**Adjusting the density of WP2 (Cmc2_1) by varying the biaxial strain in the (001) plane**

To determine the biaxial strain in the (001) plane at which WP2 (Cmc2_1) attains a density of 8.966 g/cm³, within 0.020 g/cm³, a series of r2SCAN calculations was carried out in the unnamed code. Only the settings -2, -1, 0, +1 and +2 % can be examined, as the runs are restricted to these values.

Starting at 0 %, the calculation gives 9.202 g/cm³.

It is known that stretching a crystal usually lowers its density. As the result so far was too high, the search continued with +2 %, yielding 8.957 g/cm³.

This is close enough to the target of 8.966 g/cm³, and the search ended after two runs.